The aim was to find the pressure at which the shortest interatomic distance of ZrB2 (P6/mmm) reached 1.771 Å, within 0.003 Å. Calculations with PBE in the unnamed code were used to answer this. The set of settings at which runs could be made was restricted to -2, -1, 0, 0.9, 2.1, 4.5, 9, 15, 22.5 and 30 GPa.

Starting at 15 GPa, the calculated value was 1.799 Å. Because pressure usually brings the atoms closer together, a result that was too high indicated which side to search next. The workflow ran 22.5 GPa and obtained 1.785 Å.

A straight line through the last two runs reached the target at about 30.00 GPa. The nearest setting available was 30 GPa, which gave 1.772 Å. This was within the tolerance of the target, and the search ended after three runs.

All runs were recorded in the following table in the sequence in which they were made.

\begin{tabular}{lr}
\hline
pressure (GPa) & shortest distance (Å) \\
\hline
15 & 1.799 \\
22.5 & 1.785 \\
30 & 1.772 \\
\hline
\end{tabular}